**Screening crystals of space group R3m that contain phosphorus for a given transverse speed of sound**

Here we search 11 crystals of space group R3m that contain phosphorus for a transverse speed of sound of 1.877 km/s within 0.080 km/s. We run GFN1-xTB calculations in tblite, one candidate after the other.

For each candidate, the volume per atom is known from previous calculations. We list these values first.

| candidate | volume per atom (Å³) |
|---|---|
| Al5P4N | 19.812 |
| Al2Ga3As4P | 22.778 |
| Al2Ga5As6P | 23.150 |
| B5SbAsP3 | 13.058 |
| AlGa2In2P5 | 23.504 |
| In5As3P2 | 27.402 |
| In7As3P4 | 27.148 |
| Ga5SbAs2P2 | 24.275 |
| GaIn4As2P3 | 25.950 |
| Al2AsP | 21.440 |
| GaIn4AsP4 | 25.806 |

The search is guided by a trend seen in earlier results for crystals of space group R3m that contain phosphorus, where a larger volume per atom mostly goes with a lower transverse speed of sound. For Al2Ga3As4P, our first candidate, the calculation gives 2.645 km/s. Too high. We therefore choose GaIn4As2P3, with a larger volume per atom of 25.950 Å³, and obtain 2.082 km/s. A straight line through the last two results puts the target at a volume per atom of about 27.105 Å³. Of the candidates left, In7As3P4 comes nearest, with 27.148 Å³, and it gives 1.991 km/s. Since we are above the target, we move to a larger volume per atom. The candidate is In5As3P2 (27.402 Å³), and it gives 1.825 km/s. This crystal meets the target of 1.877 km/s within the tolerance, so it is the one we were looking for. The search took four runs.